The share of P replaced by Se needed for a set maximum atomic spin moment of TiMnP2 (P-3m1)

For TiMnP2 (P-3m1), find the share of P replaced by Se that gives a maximum atomic spin moment of 2.36 μB, within 0.01 μB. Method PBE, program unnamed. The settings are limited to 0, 5.56, 12.5 and 25 %.

At 25 % the result is 2.77 μB. With the first run at an end of the range and its value too high, only one direction is left. Running 12.5 % gives 2.40 μB.

Still short of the target. Continuing to 5.56 % gives 2.34 μB. No setting meets the target. The target of 2.36 μB lies between the results for 5.56 % and 12.5 %, but neither is within tolerance. Closest is 5.56 %, with 2.34 μB. A straight line between the two results reaches the target at about 7.9 %.